Our task is to find the pressure at which WC3O8 (C2) has a mean nearest-neighbour distance of 1.4225 Å, within 0.0007 Å. Calculations with MACE-MPA-0, run in MACE, will answer it. We can carry out runs at 0, 4, 8 and 16 GPa and at no other settings.

Starting at 0 GPa, we find 1.4360 Å. So far the value is too high. Physics gives a clear hint here: pressure usually brings the atoms closer together. Following that hint, we move to 4 GPa and obtain 1.4321 Å. Drawing a straight line through the last two results, we expect the target at roughly 13.8 GPa. We run at 16 GPa, the closest available setting, and obtain 1.4225 Å. This result lies within the tolerance, which completes the search.